## Searching among crystals of space group I-42m for a given mean nearest-neighbour distance

Which of 11 crystals of space group I-42m has a mean nearest-neighbour distance of 2.477 Å, within 0.020 Å? To find out, the mean nearest-neighbour distance is calculated with PET-OMat-S in UPET for one candidate at a time. The table below lists the mean atomic mass of each candidate, which is already known.

```
candidate   mean atomic mass (u)
GaCd2AgSe4                    90
B4SbP3                        32
Li3PS4                        23
Mg2GaAgS4                     44
Al4Ga4P3N5                    34
ScAgSn2O6                     49
CoCu2SiTe4                    91
BaSn2PbO6                     68
MnCu2SnSe4                    77
ScZn2CuSe4                    69
AlAgHg2S4                     83
```

For crystals of space group I-42m, earlier results link a higher mean atomic mass to a larger mean nearest-neighbour distance in most cases. The choice of the next candidate follows this rule.

We begin with CoCu2SiTe4, which gives 2.573 Å. This is too high, so a crystal with a lower mean atomic mass comes next: MnCu2SnSe4, with 77 u. It gives 2.471 Å. The crystal sought is therefore this one, found within the tolerance of the target after two runs.